The aim is to find the biaxial strain in the (0001) plane at which PtTe (R-3m) has a Fermi velocity of 8.35 ×10⁵ m/s, to within 0.01 ×10⁵ m/s. The runs use PBE+rVV10L in VASP 6.6.1. All structures had been relaxed with PBE+D3(BJ) before these calculations. The choice is limited to -1, 0, +1 and +2 %. Settings in between can't be run.

We start at 0 % and get 8.31 ×10⁵ m/s. The value is below the target. To see which way the setting acts, we try +1 % and get 8.24 ×10⁵ m/s. A linear estimate from the last two points puts the target near -0.6 %. We run the closest available setting, -1 %, and get 8.35 ×10⁵ m/s. This meets the target, and we stop.